The goal is a formation energy of -1.76 eV/atom, within 0.10 eV/atom. We test 13 crystals that contain gallium one by one, using SevenNet-0+D3(BJ) in SevenNet.

The known mean atomic masses of the candidates are as follows.

```
candidate    structure  mean atomic mass (u)
LaYAlGaO6           R3                 42.05
GaBi5Te5Se4       P3m1                137.90
Ga2O3             Cmcm                 37.49
ScAl2GaO6           R3                 26.46
Al2Ga2SbAs3        R3m                 67.49
LiLa4GaO8         C2/m                 54.31
AlGa2Sb3        C222_1                 88.62
Ga2In2SbAs3        R3m                 89.45
AlGa3Sb2As2       P3m1                 78.69
Ga4Se3S           P3m1                 68.48
AlGa3In2N6        P31m                 45.82
Y2GaInO6         P-6m2                 45.83
AlGaInP3            Cm                 50.74
```

In earlier results for crystals that contain gallium, a higher formation energy mostly comes with a higher mean atomic mass. Candidates are chosen with this in mind. We start with Ga4Se3S. It gives -0.61 eV/atom. Since the value is too high, we try AlGa3In2N6. Its mean atomic mass of 45.82 u is lower. The result is -0.54 eV/atom. For AlGa3In2N6, the value went the wrong way. The mean atomic mass alone does not decide the result. We continue. Since the value is too high, we try ScAl2GaO6. Its mean atomic mass of 26.46 u is lower. The result is -2.94 eV/atom. A straight line gives about 35.98 u for the mean atomic mass. Among the remaining crystals, Ga2O3 (37.49 u) is nearest. The result is -1.73 eV/atom. This crystal matches the target of -1.76 eV/atom. No further candidates are needed.